What pressure gives SnPb3S4 (Cmmm) the lattice parameter c we want?

The aim is to find the pressure that gives SnPb3S4 (Cmmm) a lattice parameter c of 4.031 Å, within 0.006 Å. This is worked out with a series of calculations using PBEsol in VASP. The choice is limited to the settings that can actually be calculated, namely 0, 1.5, 3, 4.5 and 6 GPa.

To begin with, a run at 0 GPa gives 4.143 Å. Physics gives a clear hint here, since pressure usually shortens the lattice parameters. As the value so far is too high, the next step is 1.5 GPa, which yields 4.111 Å. The value is heading toward the target but falls short, so we push on to 4.5 GPa, which gives 4.051 Å. A straight line through the last two runs reaches the target at about 5.5 GPa. The nearest available setting is 6 GPa, which gives 4.027 Å. That is within the tolerance, so the search ends here after four runs.